### How the biaxial strain in the (001) plane sets the in-plane stress of AlGa3P4 (Amm2)

We want to find the biaxial strain in the (001) plane at which the in-plane stress of AlGa3P4 (Amm2) reaches −3.034 GPa, within 0.300 GPa. To answer this, we run PBE calculations in the unnamed plane-wave code. Only the following settings can be computed: -2, -1, +1 and +2 %.

At −1 %, the first calculation yields −1.383 GPa. We know that more stretching needs more tensile stress. With the current value too high, this points to −2 % as the next setting, and the run there gives −2.843 GPa. Since this falls within the tolerance, the search ends after two runs.